### Finding a crystal with a wanted effective hole mass among crystals of space group Cm

This search goes through 12 crystals of space group Cm looking for an effective hole mass of 0.278 mₑ within 0.009 mₑ. The effective hole mass of each candidate comes from a separate HSE06 calculation in the unnamed code.

Earlier calculations give the band gap of all candidates, collected in the following table.

```
candidate     band gap (eV)
CdCu2SnSeS3            1.08
ZnHgSe2                0.90
Zn3HgSe4               1.47
ZnAu2SnSe3S            0.50
Al5Ga3Sb4As4           0.70
ZnAg2SnSe3S            0.81
Al5Ga3As4P4            1.09
ZnCd2HgSe4             1.13
ZnHg3Se4               0.34
Mg2Cd2Te3S             1.97
Cu2HgSiSe3S            1.15
Cu2HgSiSeS3            1.46
```

Previous results for crystals of space group Cm show effective hole mass mostly increasing with band gap, so the candidates are chosen with that in mind. We start with ZnAu2SnSe3S, which gives 0.168 mₑ. Too low, so we pick a candidate with a larger band gap. Al5Ga3As4P4 has 1.09 eV and gives 0.244 mₑ. Going by a straight line through the last two points, the target should sit at a band gap of about 1.35 eV. The best match still available is Cu2HgSiSeS3, with 1.46 eV. Its result is 0.424 mₑ. A linear estimate from the last two results points to a band gap of roughly 1.16 eV. We take Cu2HgSiSe3S, at 1.15 eV the nearest one left, and obtain 0.325 mₑ. The result is above the target. Next is ZnCd2HgSe4, whose band gap is smaller at 1.13 eV, and it comes out at 0.273 mₑ. This crystal meets the target within the tolerance. The search took five runs in total.